To identify a crystal with a surface energy of 0.598 J/m² (tolerance 0.040 J/m²) among 13 films with (110) faces that contain phosphorus, SevenNet-l3i5 calculations were run in SevenNet for one candidate at a time. The table below gives the mean nearest-neighbour distance for each candidate, as obtained in previous calculations.

| candidate | crystal structure | film | mean nearest-neighbour distance (Å) |
|---|---|---|---|
| GaP(110) | zinc blende | 11.5 Å | 2.3511 |
| YPO4(110) | I4_1/amd | 4.9 Å | 1.6784 |
| CdGeP2(110) | I-42d | 8.1 Å | 2.3836 |
| InP(110) | zinc blende | 8.4 Å | 2.5584 |
| AlP(110) | zinc blende | 3.9 Å | 2.3284 |
| RhPSe(110) | P2_13 | 8.2 Å | 2.2779 |
| AlGaInP3(110) | C222_1 | 5.3 Å | 2.3956 |
| SrCaPBr(110) | P4/mmm | 12.3 Å | 2.9398 |
| In2PN(110) | Pmc2_1 | 6.6 Å | 2.1997 |
| ScPO4(110) | I4_1/amd | 7.0 Å | 1.6550 |
| WP(110) | I4_1md | 5.7 Å | 2.3586 |
| GaInP2(110) | I-42d | 6.0 Å | 2.4022 |
| BP(110) | zinc blende | 4.8 Å | 1.8957 |

Earlier results for films with (110) faces that contain phosphorus had shown a tendency for those with a larger mean nearest-neighbour distance to have a lower surface energy, and the search made use of this.

1. The search began with GaInP2(110), which gave 0.659 J/m².
2. The next candidate, InP(110), was chosen for its larger mean nearest-neighbour distance of 2.5584 Å, because the previous value was too high. It gave 0.570 J/m².

This matched the target of 0.598 J/m² within the tolerance, so this crystal was the one being looked for.